Among 11 crystals of space group Pm-3m, one with a Young's modulus of 99 GPa, within 3 GPa, is sought. Each candidate gets its own PBE+D3(BJ) calculation in CP2K.

Volume per atom of each candidate, from earlier calculations:

```
candidate  volume per atom (Å³)
Sn4As3P                    23.3
Mg3ZnO4                     9.6
Sr3BiN                     28.5
Sn4AsP3                    22.1
K3LiI4                     39.6
Sr3BiP                     37.6
Ba3PbO                     33.8
Sr3PbO                     27.8
KLi3I4                     31.1
Sr3BiAs                    39.7
Ca3PbO                     22.7
```

Earlier results for crystals of space group Pm-3m show that those with a larger volume per atom mostly have a lower Young's modulus. This guides the choice. Starting with K3LiI4: 20 GPa. To raise the result, the next crystal has a smaller volume per atom: Sr3BiN, at 28.5 Å³. Its calculation gives 91 GPa. The last two results give a linear estimate of about 27.2 Å³ for the volume per atom. Among the remaining crystals Sr3PbO is closest, at 27.8 Å³. It gives 85 GPa. Contrary to the rule of thumb, Sr3PbO moved away from the target, so the volume per atom is not all that matters. The search continues. To raise the result, the next crystal has a smaller volume per atom: Sn4As3P, at 23.3 Å³. Its calculation gives 101 GPa. The search ends here, with this crystal as the answer.